At which biaxial strain in the (001) plane does the volume per atom of TiPt3 (Cu3Au type) reach 15.02 Å³, within 0.03 Å³? I ran AM05 calculations in SIESTA to find out. For this check, the available settings are -2.4, -1.2, 0, +1.2 and +2.4 %, so the answer has to come from one of those.

First run at +1.2 %: 14.86 Å³.

Stretching a crystal usually gives it more volume. Given that the value is too low, +2.4 % is the sensible next setting, and it gives 15.02 Å³. Good enough. The search ends here, after two runs in total.